Target: a mean nearest-neighbour distance of 2.659 Å (tolerance 0.020 Å) for Ge (diamond), adjusted through the share of Ge replaced by Sn. Method: PBEsol, VASP 6.6.1. The computed settings are restricted to 0, 25, 50, 87.5 and 100 %.

A first run was made at 0 %. It gives 2.469 Å. An end setting was used first and its value is too low. Only one side is left to search, and 25 % comes next, with 2.536 Å.

The last two results, connected by a straight line, meet the target at about 71 %. At 87.5 %, the closest available setting, the result is 2.745 Å. A straight line through the last two runs reaches the target at about 62 %. The nearest available setting is 50 %, which gives 2.655 Å. With 2.655 Å at 50 %, the target of 2.659 Å is reached. The search took four runs.